Using VASP with PBE, we determine the strain along [001] under uniaxial stress at which the volume per atom of LiPdPt6 (P4/mmm) comes to 14.91 Å³, allowing a tolerance of 0.01 Å³. Runs are limited to -3, -2, -1 and 0 %, and no intermediate settings are available.

We begin at -2 %, which gives 14.94 Å³. Physically, stretching a crystal usually gives it more volume. As the value so far is too high, the next run was made with -3 %, which yields 14.91 Å³. This lies within the tolerance, and the search is complete after two runs in total.